Target: a lattice parameter c of 10.9201 Å for Cd2PbTe2Se (Cm), with a tolerance of 0.0070 Å. We vary the share of Cd replaced by Hg and calculate each case with PBEsol in VASP. The available runs are at 0, 25, 50, 75 and 100 % only.

The first calculation is at 100 %, and it gives 10.8479 Å.
The first run used a setting at the end of the range. Its result was too low. Only settings on one side remain. The next run uses 50 %. It gives 10.8546 Å.
We moved toward the target but not far enough. The next run, at 0 %, gives 10.9340 Å.
Since 0 % and 50 % bracket the target, the next run is at 25 %, between them: 10.9001 Å.
So the search ends without a match. 0 % and 25 % are adjacent settings that bracket 10.9201 Å, but neither is close enough. Of the two, 0 % is closer, giving 10.9340 Å. A linear estimate puts the crossing at about 10 %.